Target: a minimum direct gap of 3.43 eV (within 0.03 eV) for ZnSiN2 (R-3m). The shear strain between [0001] and [11-20] is varied and each setting is calculated with r2SCAN in VASP. The entries for this crystal cover 0, +1.8, +3.6 and +5.4 % and no other settings.

At +1.8 %, the starting point, the result is 3.18 eV. Since the result falls short of the target and a single run cannot show the direction, +5.4 % is tried next. The result is 2.83 eV.

Drawing a straight line through the last two runs puts the target near −0.8 %. The closest available setting is 0 %, which gives 3.42 eV. This value is close enough to 3.43 eV, so no further runs are needed. Total: three runs.

All runs described above are listed below in the order in which they were made.

```
strain (%),minimum direct gap (eV)
1.8,3.18
5.4,2.83
0,3.42
```